Finding the pressure that gives GaCuSe2 (chalcopyrite) a chosen shortest interatomic distance

Calculations with PBE in the unnamed plane-wave code are used to find at which pressure the shortest interatomic distance of GaCuSe2 (chalcopyrite) equals 2.33 Å, within 0.01 Å. Calculations are available only at 0, 2.1, 9 and 15 GPa.

The first run, at 0 GPa, gives 2.43 Å.

So far the value is too high. It is known that pressure usually brings the atoms closer together, and this points to 9 GPa as the next setting. The calculation there gives 2.33 Å.

This meets the target of 2.33 Å within the tolerance, which ends the search.